The question is which of 9 films that contain iron has a maximum atomic spin moment of 3.095 μB, within 0.050 μB. The maximum atomic spin moment is calculated with LDA in CP2K, one candidate at a time. The calculations rest on structures relaxed earlier with PBEsol. The table below lists the density of states near the Fermi level of every candidate, taken from earlier calculations.

| candidate | crystal structure | film | DOS within 0.2 eV of the Fermi level (states/eV per atom) |
|---|---|---|---|
| NaFe2Sb2(100) | I4/mmm | 3.5 Å | 0.56 |
| FeB4(010) | Pnnm | 5.3 Å | 0.43 |
| FeCo(100) | Cmmm | 4.2 Å | 1.43 |
| GaFe3(110) | Fm-3m | 4.0 Å | 1.02 |
| AlFe3(111) | Cu3Au type | 8.3 Å | 0.88 |
| Fe2MoB4(001) | Immm | 6.3 Å | 0.57 |
| FeB(001) | Pnma | 4.0 Å | 0.38 |
| MnFe(110) | CsCl type | 3.9 Å | 1.72 |
| Fe3Ni(111) | Cu3Au type | 6.0 Å | 1.19 |

Among films that contain iron, a higher density of states near the Fermi level mostly goes with a larger maximum atomic spin moment, according to earlier results. The search uses this trend to pick the next candidate.

The first candidate is GaFe3(110), with a maximum atomic spin moment of 2.797 μB. Since the result falls short of the target, the next choice is Fe3Ni(111), whose density of states near the Fermi level of 1.19 states/eV per atom is higher. It yields 2.802 μB. This is too low, so a crystal with a higher density of states near the Fermi level is next: FeCo(100), with 1.43 states/eV per atom. It gives 3.077 μB. With this result the crystal sought is found, and no further candidates are examined.